At what strain along [1-100] under uniaxial stress does Co2AgPd (P-6m2) reach a uniaxial stress of 1.68 GPa, within 0.20 GPa? To find out, I run calculations with EAM in LAMMPS. For reference, the settings that can be run are -1.6, -0.8, +0.8 and +1.6 %. Values in between cannot be computed directly.

I start at +0.8 %, which gives 1.21 GPa. The value so far is too low. Since more stretching needs more tensile stress, the next run moves to +1.6 %, which gives 2.38 GPa. The available settings do not allow a result within the tolerance of the target. The two neighbours +0.8 % and +1.6 % bracket the target of 1.68 GPa, but both miss it. The better of them is +0.8 %, with 1.21 GPa. Drawing a straight line between their results, the target is reached at about +1.12 %.